**Finding the pressure that gives ZnCu2GeTe4 (I-4) a target density**

The aim of this search is to find the pressure at which the density of ZnCu2GeTe4 (I-4) reaches 6.23 g/cm³, within 0.03 g/cm³. Each run is an r2SCAN calculation in VASP. The set of settings for which runs can be carried out is fixed to 0, 1.5, 3, 4.5 and 6 GPa.

At 0 GPa, the first calculation gives 5.92 g/cm³.
The current result is too low. Since pressure raises the density, the next setting is chosen on the side that corrects this, which is 1.5 GPa. It gives 6.08 g/cm³.
A linear estimate from the last two results places the target near 2.9 GPa. The next run is therefore at 3 GPa, the closest setting available, and it gives 6.22 g/cm³.
That is close enough to the target of 6.23 g/cm³, and the search stops after three runs.